The aim is to find the biaxial strain in the (001) plane that brings the effective hole mass of HfTi3O8 (P2) to 1.604 mₑ, within 0.020 mₑ. We answer this with PBEsol in VASP 6.6.1. The available settings are limited to 0, +1, +2 and +3 %.

The search begins at 0 %, which gives 1.983 mₑ.

The result at the extreme setting exceeds the target, which leaves settings on a single side. Of these, +1 % is the next to run, and it returns 1.813 mₑ.

A straight line through the last two runs reaches the target at about +2.2 %. The nearest available setting is +2 %, which gives 1.685 mₑ.

A linear estimate from the last two runs places the target near +2.6 %. We run the closest available setting, +3 %, and obtain 1.603 mₑ.

This lies within the tolerance of the target, and the search ends here.

All runs from the procedure above appear in the following table in the order we carried them out.

| strain (%) | hole mass (mₑ) |
|---|---|
| 0 | 1.983 |
| 1 | 1.813 |
| 2 | 1.685 |
| 3 | 1.603 |